**Volume per atom of GaP (zinc blende) as a function of biaxial strain in the (001) plane**

A target volume per atom of 21.092 Å³, with a tolerance of 0.020 Å³, is set for GaP (zinc blende). The required biaxial strain in the (001) plane is located by calculations with PET-OMat-S in UPET. Runs are restricted to -1, -0.5, 0, +0.5 and +1 %.

A value of 20.867 Å³ results from the initial run at 0 %. Because stretching a crystal usually gives it more volume, and the value so far is too low, the search was moved to +0.5 %. A value of 20.981 Å³ was found. A straight-line estimate through the last two points gives about +0.99 %. The nearest available setting is +1 %, and it yields 21.097 Å³. This is within the tolerance, and the search ends after three runs.